Tuning the lattice parameter c of InN (wurtzite) by share of In replaced by Al

For InN (wurtzite), we seek the share of In replaced by Al at which the lattice parameter c equals 5.13 Å within 0.04 Å, using PBE calculations in VASP. For reference, the available settings are 0, 33.3, 50, 83.3 and 100 %, and no others.

Starting at 0 %, the calculation gives 5.79 Å. A value above the target at the outermost setting leaves settings on one side only. The next, 50 %, yields 5.39 Å. A straight line through the last two runs reaches the target at about 82 %. The nearest available setting is 83.3 %, which gives 5.15 Å. This lies within the tolerance, so the search ends after three runs.

The following table gathers these runs in the sequence in which they were performed.

```
share replaced (%)  c (Å)
0                    5.79
50                   5.39
83.3                 5.15
```